**Heat capacity at 300 K of AlN (rock salt) as a function of share of Al replaced by Ti**

This section describes a search for the share of Al replaced by Ti that brings the heat capacity at 300 K of AlN (rock salt) to 17.4 J/(K·mol of atoms), within a tolerance of 0.1 J/(K·mol of atoms). All runs used PBEsol in Quantum ESPRESSO 7.5. Only the settings 0, 25, 50, 75 and 100 % are accessible in these calculations.

At 75 %, the first calculation yields 18.5 J/(K·mol of atoms). This is too high, and a single run does not show in which direction to move, so a second run was made at 100 %. It gives 18.6 J/(K·mol of atoms). The value moved away from the target instead of toward it. A run on the other side, at 50 %, yields 18.0 J/(K·mol of atoms). The last step went in the right direction but not far enough, so the next run goes further, to 25 %. It gives 17.4 J/(K·mol of atoms). This is within the tolerance of the target, and the search ends here.